Finding the strain along [1-100] under uniaxial stress that gives TiS2 (CdI2 type) the wanted minimum optical phonon frequency

Goal: the strain along [1-100] under uniaxial stress that brings the minimum optical phonon frequency of TiS2 (CdI2 type) to 170.28 cm⁻¹, within 0.20 cm⁻¹. Each run is a calculation with PBE+D3(BJ) in the unnamed plane-wave code. The calculations can be set up at -2.4, -1.2, 0, +1.2 and +2.4 %, and at no other settings.

I start at +2.4 %, which gives 153.93 cm⁻¹. Only one direction is open now. The first run used the setting at the edge of the range and fell short, so the next run uses +1.2 %. Its result is 160.73 cm⁻¹. A straight line through the last two runs reaches the target at about -0.5 %. The nearest available setting is 0 %, which gives 167.30 cm⁻¹.

The value changed the right way but not enough, so I go on to -2.4 %, which gives 170.80 cm⁻¹. With the target between the runs at -2.4 % and 0 %, the next one is at -1.2 %, giving 170.39 cm⁻¹. The target of 170.28 cm⁻¹ is now met within the tolerance, so the search ends after five runs.